The question considered is which biaxial strain in the (001) plane brings the volume per atom of Ta2CS (Amm2) to 14.367 Å³, with a tolerance of 0.020 Å³. It is answered by PBEsol calculations in VASP. The search is restricted to the computed settings, namely 0, +0.8, +1.6 and +2.4 %.

The run at 0 %, the first of the series, gives 14.209 Å³. As stretching a crystal usually gives it more volume, and the value obtained so far was too low, the search continued with +0.8 %. The result was 14.309 Å³. A linear estimate from the last two results places the target near +1.26 %. The closest setting, +1.6 %, gives 14.408 Å³. Between the adjacent settings +0.8 % and +1.6 % the result passes 14.367 Å³, but neither setting gives a value within the tolerance. The best available is +1.6 %, which gives 14.408 Å³. Interpolating linearly between the two suggests that the target would be reached near +1.27 %.

A complete list of the runs described above follows, arranged in the order of execution.

| strain (%) | volume per atom (Å³) |
|---|---|
| 0 | 14.209 |
| 0.8 | 14.309 |
| 1.6 | 14.408 |